This record asks which of 14 crystals of three elements has a minimum direct gap of 0.80 eV, to within 0.10 eV. The minimum direct gap is calculated for one candidate at a time with mBJ in VASP. The calculations use structures previously relaxed with a different method, r2SCAN.

The mean atomic mass of each candidate is already known and is listed below.

| candidate | structure | mean atomic mass (u) |
|---|---|---|
| HfPbO3 | cubic perovskite | 86.74 |
| Al4GaAs5 | Cm | 55.23 |
| MnSnO3 | R-3 | 44.33 |
| Ba2AgSb | Heusler | 126.07 |
| LaNbO4 | P-4m2 | 49.30 |
| YScO3 | I4/mcm | 36.37 |
| CsCdP | P4/nmm | 92.10 |
| ZrHfO4 | R-3m | 55.62 |
| Mg4Zn3O7 | R-3m | 28.95 |
| HfSnO3 | cubic perovskite | 69.04 |
| In4SiO8 | C2/m | 47.34 |
| GaAlAs2 | P-4m2 | 61.64 |
| Zr3GeO8 | Pmmm | 39.52 |
| MgPbS2 | P3m1 | 73.91 |

Among crystals of three elements, a higher mean atomic mass has mostly gone with a smaller minimum direct gap in earlier results. The search used this as a guide.

1. The first candidate is In4SiO8, with a minimum direct gap of 3.24 eV.
2. As the result exceeds the target, the next candidate has a higher mean atomic mass. CsCdP (92.10 u) yields 1.28 eV.
3. The value is above the target, so Ba2AgSb is chosen for its higher mean atomic mass of 126.07 u. Its result is 0.80 eV.

As this is close enough to the target of 0.80 eV, no further crystals were examined.